This search targets an elastic constant C44 of 77.69 GPa, within 3.00 GPa, among 9 crystals that contain lanthanum. Each candidate is calculated separately with MACE-MPA-0+D3(BJ) in MACE.

The candidates and their formation energy, as obtained in earlier calculations, are:

```
candidate  structure  formation energy (eV/atom)
NaLaHf2O6     P4/mmm                      -3.487
NaLaTi2O6     P4/mmm                      -3.264
La2TiPbO6        R-3                      -3.019
La2GeI2         R-3m                      -1.497
CsLaTe2         R-3m                      -1.480
LaInTe3         P3m1                      -0.813
NaLaTe2         R-3m                      -1.403
NaLaZr2O6     P4/mmm                      -3.314
LaAlO3          R-3c                      -3.584
```

Prior data on crystals that contain lanthanum link a higher formation energy with a lower elastic constant C44 in most cases. This relation directs the search.

The first candidate is CsLaTe2, with an elastic constant C44 of 17.22 GPa.

This is too low, so a crystal with a lower formation energy follows: NaLaZr2O6, with -3.314 eV/atom. It gives 44.48 GPa.

The value is too low. Next comes LaAlO3, with a lower formation energy of -3.584 eV/atom, giving 108.68 GPa.

From a straight line through the latest two points, the target corresponds to a formation energy of about -3.454 eV/atom. We calculate NaLaHf2O6 (-3.487 eV/atom), the closest match, and obtain 59.39 GPa.

Within the candidate set, the search yields no hit. The expected formation energy of the wanted crystal, inferred from the results and the guiding rule, lies between -3.584 eV/atom and -3.487 eV/atom. No untried candidate falls in this range. The closest computed value is 59.39 GPa, for NaLaHf2O6.